Here the goal is an electron affinity of 2.734 eV, to within 0.200 eV, among 13 films with (100) faces. I did the calculations one by one with HSE06@PBE in GPAW. For the structures I used r2SCAN relaxations done in advance, with a different method from the one used here. For each candidate, the band gap is known from earlier calculations and is shown below.

```
candidate      crystal structure    film  band gap (eV)
HfO2(100)                 Pca2_1   5.2 Å            5.9
GeO2(100)                   Pbcn   6.5 Å            3.7
YClO(100)                 P4/nmm   7.7 Å            6.0
AlGa2N3(100)                Imm2   4.7 Å            2.5
HfSnO4(100)                 Cmmm   6.8 Å            3.4
CsCSN(100)                  Pnma   4.0 Å            5.2
CO2(100)                P4_12_12   4.0 Å            6.9
Sr2MgWO6(100)               I4/m   8.2 Å            3.7
Zn2CdO3(100)              Cmc2_1  10.1 Å            2.4
ZrSO(100)                 P4/nmm   7.2 Å            3.0
B3P2N(100)                  Imm2   9.0 Å            2.0
BaTeS2(100)              P-42_1m   3.6 Å            1.8
BSbO4(100)                   I-4   7.2 Å            4.7
```

I chose the next candidate using a trend from earlier results: for films with (100) faces, a larger band gap mostly means a smaller electron affinity.

I started with Zn2CdO3(100), which gives 5.329 eV. This is too high, so a crystal with a larger band gap is next: HfO2(100), with 5.9 eV. It gives 2.684 eV. So this crystal is the answer, after two runs.